Among 12 films with (11-20) faces, we look for one with an electron affinity of 3.24 eV, to within 0.10 eV. Candidates are calculated one after another with r2SCAN in the unnamed code. The table gives the band gap of the candidates, taken from earlier calculations.

| candidate | crystal structure | film | band gap (eV) |
|---|---|---|---|
| YScInN3(11-20) | P3m1 | 10.1 Å | 1.298 |
| Li5NCl2(11-20) | R-3m | 3.6 Å | 1.455 |
| NaSnP(11-20) | P6_3mc | 3.9 Å | 0.966 |
| Si2GeSn(11-20) | R3m | 10.2 Å, H-capped | 1.151 |
| SnPbSe2(11-20) | R-3m | 4.3 Å | 1.523 |
| KClO3(11-20) | R3m | 17.1 Å | 5.653 |
| Si2GeC(11-20) | P3m1 | 8.5 Å | 0.152 |
| HgGeS(11-20) | P3m1 | 7.1 Å | 1.365 |
| Al2SbP(11-20) | P3m1 | 10.2 Å | 1.283 |
| LaY3O6(11-20) | P3m1 | 7.4 Å | 3.283 |
| KCaCO3F(11-20) | P-6m2 | 5.2 Å | 4.692 |
| Ga3InSb2As2(11-20) | P3m1 | 8.6 Å | 1.291 |

For films with (11-20) faces, earlier results indicate that the electron affinity is mostly smaller where the band gap is larger. The choice of candidates follows this trend.

LaY3O6(11-20) is calculated first and gives 1.12 eV.

Too low. Next is a crystal with a smaller band gap, namely Si2GeC(11-20) (0.152 eV), which gives 4.42 eV.

A straight line through the last two results puts the target at a band gap of about 1.272 eV. Of the remaining candidates, Al2SbP(11-20) comes nearest (1.283 eV). It gives 3.88 eV.

Since the value exceeds the target, we move to a larger band gap and take SnPbSe2(11-20), whose band gap is 1.523 eV. The result is 3.30 eV.

This crystal meets the target 3.24 eV within the tolerance, so it is the one sought. The search ends after four runs.